## Adjusting strain along [0001] under uniaxial stress to obtain a given mean nearest-neighbour distance for Si3Ge2Sn (P3m1)

I want to find the strain along [0001] under uniaxial stress at which Si3Ge2Sn (P3m1) has a mean nearest-neighbour distance of 2.446 Å, within 0.001 Å. For this, I run PBE calculations in VASP 6.6.1. The set of settings I can compute is fixed to -1, -0.5, 0, +0.5 and +1 %, and no other setting can be checked.

I begin with a run at 0 % and obtain 2.451 Å. The last run left the value too high. Given that stretching a crystal usually moves its atoms apart, the next setting should be -1 %. With it I get 2.441 Å.

From a straight line through the last two results, I expect the target near -0.50 %. At -0.5 %, the nearest setting I can use, the result is 2.446 Å. With this the target is met, and I close the search after three runs.